Finding the biaxial strain in the (001) plane at which SiGeSn2O8 (C2) reaches a target volume per atom

At which biaxial strain in the (001) plane does the volume per atom of SiGeSn2O8 (C2) reach 15.42 Å³, within 0.02 Å³? Calculations with PBEsol in VASP 6.6.1 answer this. Calculations can be done at -1.5, -1, -0.5 and 0 % and at no other setting.

At 0 %, the first run gives 15.81 Å³.

It is known that stretching a crystal usually gives it more volume. With the current value too high, the search continues at −0.5 %, which yields 15.68 Å³.

The last two runs, joined by a straight line, point to about −1.50 %. At −1.5 %, the nearest setting available, the result is 15.43 Å³.

This is within the tolerance, and the search ends.